GeSe (single layer): finding the biaxial strain in its plane that gives a chosen ionisation energy

This section determines the biaxial strain in its plane at which GeSe (single layer) attains an ionisation energy of 4.92 eV, with a tolerance of 0.04 eV. All runs use r2SCAN in VASP. A separate relaxation with PBE supplied the crystal structures. The available runs are limited to 0, +1.5, +3 and +6 %.

The first run, at 0 %, gives 4.68 eV. With the first run at the edge of the range and its value too low, one side of the range is closed. The next run is at +1.5 %. Its value is 4.92 eV. The tolerance is satisfied. The search therefore ends.